**Finding a crystal with the wanted effective hole mass among crystals of four elements**

The question was which of 10 crystals of four elements had an effective hole mass of 0.38 mₑ, within 0.04 mₑ. I calculated the effective hole mass for one candidate at a time with PBE+D3(BJ) in GPAW. The table below lists the minimum direct gap of each candidate, taken from earlier calculations.

| candidate | structure | minimum direct gap (eV) |
|---|---|---|
| WMo2Se2S4 | Cm | 1.3 |
| AsPN2Cl4 | Cm | 3.0 |
| NaBiAsBr | R3m | 1.0 |
| NaNbSb2O6 | P4mm | 1.3 |
| Hf2Sn2SeS7 | P3m1 | 1.1 |
| ScNbP2I2 | Pm | 0.8 |
| Hg2PbSeS2 | I-4m2 | 0.6 |
| Mo2TeSeS2 | Cm | 1.2 |
| Al2GaAs2P | I-4m2 | 1.4 |
| BiAsTeSe2 | R3m | 0.4 |

I relied on a trend seen in earlier results for crystals of four elements: a larger minimum direct gap mostly came with a larger effective hole mass.

The first candidate was BiAsTeSe2, and its effective hole mass came out as 0.16 mₑ. The result was below the target, so the next candidate needed a larger minimum direct gap. I chose Hg2PbSeS2 (0.6 eV), which gave 0.39 mₑ. That was within the tolerance of the target, so this crystal was the one I was looking for.